### A crystal with a target volume per atom among crystals of space group P-1

Which of 8 crystals of space group P-1 has a volume per atom of 8.5 Å³, within 0.3 Å³? I calculated the volume per atom for one candidate at a time, using LDA in VASP 6.6.1.

Below is the mean atomic mass of each candidate, which is already known.

| candidate | mean atomic mass (u) |
|---|---|
| Re | 186.2 |
| Ti | 47.9 |
| Zn | 65.4 |
| Ge | 72.6 |
| BN | 12.4 |
| BaH | 69.2 |
| SiO2 | 20.0 |
| Mg3Si4H2O12 | 18.1 |

Earlier results for crystals of space group P-1 point to a rule that holds for most of them: a higher mean atomic mass goes with a larger volume per atom. The candidates were picked on that basis.

The first candidate is SiO2, with a volume per atom of 17.3 Å³. The value is too high, so a lower mean atomic mass is needed. BN, at 12.4 u, gives 8.7 Å³. This crystal is the one being sought, so the search ends after two runs.